The volume per atom of TaAgO3 (cubic perovskite) should come to 13.0 Å³, within 0.1 Å³. I search over the biaxial strain in the (001) plane, with PBEsol in GPAW. I have no settings other than 0, +1.5, +3 and +4.5 % to work with.

I begin with 0 % and get 12.4 Å³.

I need to correct a value that is too low. Given that stretching a crystal usually gives it more volume, the setting to try is +3 %. It yields 13.0 Å³. That meets the target of 13.0 Å³, and I end the search.